This search determines the strain along [111] under uniaxial stress that brings the transverse strain of Si7Ge (P-43m) to 0.452 % (tolerance 0.040 %). Each run is a Tersoff calculation in LAMMPS 22 Jul 2025. Runs are available only at -2, -1, +1 and +2 %.

We begin at +2 % and obtain -0.400 %. The current value is too low, and a crystal that is stretched in one direction usually shrinks across it. This points to +1 % as the next setting. It gives -0.203 %. A straight line through the last two runs reaches the target at about -2.3 %. The nearest available setting, -2 %, gives 0.427 %. The result matches the target of 0.452 % within the tolerance, so the search stops after three runs.